# Finding the biaxial strain in the (0001) plane that gives Al3AsP2 (P3m1) its target density

At which biaxial strain in the (0001) plane does the density of Al3AsP2 (P3m1) hit 2.80 g/cm³, within 0.01 g/cm³? We find out by running PW91 calculations in ABINIT 10.8.3. We can run the calculations at -3.6, -2.4, -1.2 and 0 % and at no other settings.

Our first run is at 0 %. It comes out at 2.78 g/cm³. So far the result is too low. We know that stretching a crystal usually lowers its density, so that points to −1.2 % as the next setting. It gives 2.83 g/cm³. Between −1.2 % and 0 % the result crosses 2.80 g/cm³, but there is no setting in between, and neither end is close enough. We report 0 %, which gives 2.78 g/cm³. A linear estimate places the target near −0.5 %.